Search among crystals of three elements for a specified band gap

The question addressed here is which of 11 crystals of three elements reaches a band gap of 1.27 eV, with a tolerance of 0.20 eV. It is answered by calculating the band gap with LAK in VASP 6.6.1, candidate by candidate. All structures used here were previously relaxed with r2SCAN.

The mean atomic mass of each candidate is already known and is listed below.

```
candidate  structure  mean atomic mass (u)
Cs2PtC2        P-3m1                 96.98
Zr3SiO8        P-43m                 35.81
YScO3            R3c                 36.37
MnNF          Pmn2_1                 29.31
HfTaN             Pm                124.48
HfMoO5            Pm                 50.63
KNbO3            R3m                 36.00
Hf2AlPt         Pmmm                144.76
TiNbMo4         P2/m                 87.43
WMoSe6        P4/mmm                 94.20
Sc3GaN4         C2/m                 32.58
```

Earlier results for crystals of three elements show that those with a higher mean atomic mass mostly have a smaller band gap. This trend guides the choice of the next candidate.

For the first candidate, Zr3SiO8, the calculation yields 4.47 eV. Too high, so Cs2PtC2 is tried next, with a higher mean atomic mass of 96.98 u. Its result is 1.39 eV. With this result inside the tolerance, the crystal sought has been found after two runs.